The band gap was to come to 1.358 eV, within 0.070 eV, for one of 9 crystals that contain indium. The candidates were calculated singly with AM05 in VASP. These calculations used structures relaxed previously with PBEsol. For all candidates the mean atomic mass was known in advance:

| candidate | mean atomic mass (u) |
|---|---|
| SrMgInAg (I4/mmm) | 83.65 |
| BeInN (Cmce) | 45.95 |
| Al2Ga2InN5 (R3m) | 37.83 |
| Al2GaInO6 (R3) | 33.45 |
| In2O3 (Ia-3) | 55.53 |
| YScIn2N4 (P2/m) | 52.44 |
| GaInAsN (Pmc2_1) | 68.37 |
| In2Ni4CuAg (Pm) | 79.48 |
| Ga3In2P5 (R3m) | 59.37 |

Previous results for crystals that contain indium indicated that the band gap mostly fell as the mean atomic mass rose, those with a higher mean atomic mass having a smaller band gap. The search followed this.

The first candidate was BeInN, with a band gap of 0.000 eV.

The value was below the target. A lower mean atomic mass was needed, and Al2GaInO6, at 33.45 u, gave 3.131 eV.

Drawing a straight line through the last two results gave a mean atomic mass of about 40.53 u. Al2Ga2InN5, at 37.83 u, was closest among those left and gave 1.476 eV.

No untried candidate was found with a mean atomic mass between 37.83 u and 45.95 u, the range in which the results and the search rule placed the wanted crystal. The nearest value recorded was 1.476 eV, for Al2Ga2InN5. The search was closed at that point.